Using PET-OMat-S in UPET 0.3.1, we calculate the bulk modulus of 16 crystals of space group Cm that contain lead one at a time until one reaches 55.4 GPa, within 2.0 GPa.

We begin from the formation energies obtained in earlier calculations, shown for each candidate in the table that follows.

```
candidate    formation energy (eV/atom)
Na2Au2GePb                        -0.28
BaSr3Pb4                          -0.56
Sn2Pb3Se3S2                       -0.50
Si4Ge7Pb3                          0.19
CdSnPbSe3                         -0.48
GePb2C                             0.88
SiSnPb                             0.25
Pb4Se5S3                          -0.01
Ge6SnPbTe8                        -0.16
Si10GePb                           0.13
Si4GePb2C5                         0.52
Si3Ge5SnPb                         0.12
Si2Ge2PbC                          0.45
SiSn2Pb                            0.21
Si3Sn4Pb                           0.21
SnPb5Se3S3                        -0.53
```

Within crystals of space group Cm that contain lead, those with a higher formation energy have in earlier results mostly shown a higher bulk modulus, so the formation energy serves as a guide when choosing among the candidates.

Beginning with Si10GePb, we find a bulk modulus of 75.4 GPa. That is too high, so the next candidate should have a lower formation energy: Na2Au2GePb, with -0.28 eV/atom, which gives 40.1 GPa. On a straight line through the last two points, the target corresponds to a formation energy of about -0.10 eV/atom. We therefore take Ge6SnPbTe8, whose formation energy of -0.16 eV/atom is the closest left, and obtain 30.8 GPa. Contrary to the rule of thumb, Ge6SnPbTe8 takes us further from the target. The formation energy evidently does not decide everything, and we go on from here. Since the result is below the target, we turn to a crystal with a higher formation energy, namely Si3Ge5SnPb (0.12 eV/atom). It gives 55.4 GPa. This crystal satisfies the target of 55.4 GPa, which ends the search.